**Search over thickness of a film with (100) faces for a given density of states near the Fermi level of FeCo (Cmmm)**

This search determines the thickness of a film with (100) faces that gives FeCo (Cmmm) a density of states near the Fermi level of 1.141 states/eV per atom within 0.020 states/eV per atom. Each run is a PBEsol calculation in GPAW. No runs can be made at settings other than 4.2, 5.6, 6.9 and 8.3 Å.

The first run, at 6.9 Å, gives 1.036 states/eV per atom. This is below the target, and one run does not show which direction raises it, so a second run is made at 4.2 Å. It gives 1.374 states/eV per atom. Runs at 4.2 Å and 6.9 Å lie on either side of the target, so 5.6 Å is tried in between, giving 1.135 states/eV per atom. The run at 5.6 Å gives 1.135 states/eV per atom, which meets the target of 1.141 states/eV per atom after three runs.

Runs described in this section are collected below in the order they were carried out.

| thickness (Å) | DOS within 0.2 eV of the Fermi level (states/eV per atom) |
|---|---|
| 6.9 | 1.036 |
| 4.2 | 1.374 |
| 5.6 | 1.135 |